What we want is the strain along [001] under uniaxial stress at which Co2SiO4 (spinel) has a volume per atom of 9.659 Å³, give or take 0.007 Å³. To find it, we run PBE calculations in VASP 6.6.1. Here the choice is fixed in advance: a run is possible at -2, -1, 0, +1 and +2 % and at no other setting.

We start at +1 % and get 9.728 Å³.
With the value too high, and given that stretching a crystal usually gives it more volume, the next setting to try is 0 %. It gives 9.692 Å³.
Put a straight line through the last two results and it crosses the target around −0.9 %. The closest setting on offer is −1 %, which gives 9.659 Å³.
Close enough to 9.659 Å³, and the search ends after three runs.